The lattice parameter b of TiRu2WO8 (Cmm2) versus the share of O replaced by F, and where it meets the target

To find the share of O replaced by F at which the lattice parameter b of TiRu2WO8 (Cmm2) comes to 6.82 Å (within 0.01 Å), I ran PBE calculations in the unnamed code. As for the grid, it covers 0, 3.12, 6.25 and 12.5 % and nothing in between, since no other settings could be run.

The first run, at 12.5 %, gives 6.95 Å. With the first run at the end of the range already too high, the search could only move one way. Running 3.12 % gave 6.82 Å. That matches 6.82 Å within tolerance, so the search is done.